Target: a uniaxial stress of -0.6 GPa for FeBr2 (CdI2 type), within 0.1 GPa. The setting varied is strain along [11-20] under uniaxial stress, and each run uses rev-vdW-DF2 in VASP. Only the following settings can be calculated: -1, -0.5, +0.5 and +1 %.

The search starts at +0.5 %, which gives 0.3 GPa.

With the result too high and given that more stretching needs more tensile stress, the search moves to -1 %: -0.6 GPa. The result is close enough to the target, and no further runs are needed.